Crystals that contain silicon: selection of a crystal with a given band gap

For 13 crystals that contain silicon, the task is to find one whose band gap equals 2.7 eV within 0.2 eV, by calculating the band gap of single candidates in VASP with HSE06. These calculations start from structures relaxed with a different method, r2SCAN. The table below lists the candidates together with their mean atomic mass, which is available beforehand.

| candidate | structure | mean atomic mass (u) |
|---|---|---|
| SrGaSiH | P3m1 | 47 |
| In4SiO8 | C2/m | 47 |
| Si4SnC5 | P3m1 | 29 |
| Si10GeSn | Cm | 39 |
| Mg3Cd5Si4 | P-43m | 62 |
| SiGe3O8 | C2 | 31 |
| NbSi | Cmcm | 60 |
| Si3Ge3PbC | P3m1 | 65 |
| SiGe5 | I-4m2 | 65 |
| Si3GeO8 | C2/m | 24 |
| CoNiPtSi6 | P3m1 | 53 |
| Hf3Si3N8 | P-6 | 52 |
| Sr2SiGeO6 | Pmma | 37 |

Earlier results for crystals that contain silicon show that those with a higher mean atomic mass mostly have a smaller band gap. This is used to guide the choice of candidates.

SrGaSiH was calculated first and yielded 1.0 eV. As the last result is too low, Sr2SiGeO6, with a lower mean atomic mass (37 u), was calculated next and gave 2.8 eV. This crystal reproduces 2.7 eV within the tolerance and is therefore the one that was looked for.